Thickness of a film with (101) faces as a control parameter for the band gap of GeO2 (rutile)

At which thickness of a film with (101) faces does the band gap of GeO2 (rutile) reach 4.14 eV, within 0.08 eV? This section answers the question with r2SCAN calculations in VASP 6.6.1. Calculations are available only at 4.8, 7.3, 9.7 and 12.1 Å.

The initial run is made at 12.1 Å and gives 2.45 eV. A value that is too low at the extreme setting of the range leaves only one direction open. The search continued with 7.3 Å and obtained 2.83 eV. Moving further in the same direction, to 4.8 Å, gives 4.12 eV. With this result inside the tolerance, the search is complete.

The following table summarises every run discussed above, listed in the order of execution.

| thickness (Å) | band gap (eV) |
|---|---|
| 12.1 | 2.45 |
| 7.3 | 2.83 |
| 4.8 | 4.12 |